# Which of the crystals that contain aluminium has the minimum direct gap we want

Here we have 13 crystals that contain aluminium, and we want the one whose minimum direct gap is 0.837 eV, give or take 0.080 eV. The minimum direct gap of each candidate gets calculated with AM05 in Elk, one after the other. Just so it's clear where the structures come from, they had been relaxed with r2SCAN beforehand, not with the method used for these values.

Each candidate comes with a known mean atomic mass:

```
candidate,mean atomic mass (u)
GaAlSb2 (P3m1),85.1
Mg2AlAgSe4 (I-42m),62.4
GaAlAs2 (P3m1),61.6
AlP (wurtzite),29.0
AlAs (zinc blende),51.0
Al2AsP (Pmn2_1),40.0
AlAgS2 (P-4m2),49.7
AlGa2Sb3 (I-4m2),88.6
ScAl2InN4 (P2/m),33.7
Al3SbAs2 (P3m1),58.8
AlGa2As3 (I-4m2),65.2
AlInAsP (P3m1),61.9
AlP (zinc blende),29.0
```

Here is what guides the choice: among crystals that contain aluminium, a higher mean atomic mass mostly goes with a smaller minimum direct gap, going by earlier results.

We start with ScAl2InN4, whose minimum direct gap comes out as 1.849 eV. The result exceeds the target, and the search turns to a higher mean atomic mass. The choice is AlAs, at 51.0 u, which yields 1.956 eV. So AlAs is a step the wrong way, which tells us there's more to this than the mean atomic mass. Since the value is too high, GaAlSb2 follows. Its mean atomic mass of 85.1 u is higher. The calculation gives 0.164 eV. Drawing a straight line through these two points, the target falls near a mean atomic mass of 72.3 u. Closest among the remaining crystals is AlGa2As3 (65.2 u), which gives 0.875 eV. So this is the crystal we were looking for.